We look for the pressure at which the volume per atom of CoRuSi2 (P4/mmm) reaches 11.50 Å³, within 0.02 Å³, and answer this with MACE-MPA-0 calculations in MACE 0.3.16. We restrict the search to 0, 3, 6, 9 and 12 GPa, since the setup allows runs at these settings only.

Our first run uses 12 GPa and returns 11.17 Å³. The result so far is too low. Since pressure lowers the volume per atom, the search moves to 9 GPa, which gives 11.27 Å³.

By a linear estimate, the target lies at about 2.1 GPa. The run at 3 GPa, the nearest available setting, gives 11.49 Å³. This is within the tolerance, so the search ends.